Which of 11 crystals of four elements has a band gap of 5.6 eV, within 0.3 eV? We calculate the band gap for one candidate at a time, with Hartree-Fock in VASP. Structures come from an earlier relaxation with r2SCAN. Known mean atomic masses of the candidates:

```
candidate   structure  mean atomic mass (u)
CdCu2GeSe4      I-42m                 78.50
Cd2GeSnAs4        I-4                 89.48
Sc4Cu4Se7S       Imm2                 63.68
CaNbVO6            Cm                 31.10
In4GeSb2Se      I-42m                106.80
ZnCdTeSe         Pmm2                 96.09
Lu4Cu4Se7S       Imm2                 96.18
ZnCu2GeSe4      I-42m                 72.62
Al4Cu4Se7S       Imm2                 59.19
In4Cu4Se7S       Imm2                 81.15
LuScAs2O8       I-4m2                 41.48
```

Earlier results show that for crystals of four elements the mean atomic mass and the band gap mostly move in opposite directions: a higher mean atomic mass, a smaller band gap. The choice follows this rule.

Run 1, CdCu2GeSe4: 7.5 eV.

The result is above the target, so the next candidate has a higher mean atomic mass. ZnCdTeSe, at 96.09 u, gives 7.3 eV.

Since the value is too high, we pick In4GeSb2Se, whose mean atomic mass is higher at 106.80 u. The result is 5.4 eV.

This crystal fits the target within tolerance, so the search stops here.